Calculations with PBEsol, run in VASP 6.6.1, were used to find the biaxial strain in the (100) plane that brings the density of Si2As2O (Cmc2_1) to 3.79 g/cm³, allowing a deviation of 0.01 g/cm³. Calculations for this entry are available only at -2.25, -1.5, -0.75 and 0 %.

At −1.5 %, the starting point, the calculation yields 3.83 g/cm³. The value so far is too high, and since stretching a crystal usually lowers its density, the next setting to try is −0.75 %, which gives 3.78 g/cm³. This result lies within the tolerance, and the search ends.